Which of 14 crystals that contain silicon has an effective hole mass of 1.99 mₑ, within 0.10 mₑ? I calculate the effective hole mass candidate by candidate with PBEsol in GPAW 26.7.0. All structures used here had first been relaxed with PBE. Before starting, I collect the known band gap of each candidate from earlier calculations in a table.

<table>
<tr><th>candidate</th><th>structure</th><th>band gap (eV)</th></tr>
<tr><td>Zr2TiSiO8</td><td>C2/m</td><td>1.45</td></tr>
<tr><td>SiGeO4</td><td>Pmmm</td><td>2.56</td></tr>
<tr><td>SiGe3S8</td><td>C2</td><td>1.46</td></tr>
<tr><td>NbAlSi2O8</td><td>I-4m2</td><td>3.03</td></tr>
<tr><td>Mg2TiSiO6</td><td>R3</td><td>3.38</td></tr>
<tr><td>HfTiSi8C10</td><td>Cm</td><td>0.94</td></tr>
<tr><td>HfSi2SnO8</td><td>Cm</td><td>2.57</td></tr>
<tr><td>ZrHfTiSiO8</td><td>I-4m2</td><td>3.64</td></tr>
<tr><td>ZnSiN2</td><td>R3m</td><td>0.61</td></tr>
<tr><td>MgSiO3</td><td>C2/c</td><td>4.46</td></tr>
<tr><td>TiSiO4</td><td>Cmmm</td><td>0.91</td></tr>
<tr><td>HfSi2GeO8</td><td>Pmmm</td><td>1.53</td></tr>
<tr><td>Hf4SiGeSn2O16</td><td>Pmmm</td><td>1.83</td></tr>
<tr><td>ZrSi2GeO8</td><td>Pm</td><td>1.46</td></tr>
</table>

Earlier results for crystals that contain silicon show that those with a larger band gap mostly have a larger effective hole mass. I use this to guide the choice of the next candidate.

My first calculation is for ZnSiN2. It gives 0.53 mₑ. The value is below the target. I move to SiGeO4, whose band gap is larger (2.56 eV), and obtain 1.33 mₑ. From a straight line through the previous two points, I expect the target at a band gap of roughly 4.17 eV. I calculate MgSiO3 (4.46 eV), the nearest one left, and obtain 3.50 mₑ. Drawing a straight line through the last two results gives a band gap of about 3.14 eV for the target. Of those left, NbAlSi2O8 is closest, at 3.03 eV. The result is 1.89 mₑ. The result is close enough to 1.99 mₑ, so this crystal is my answer.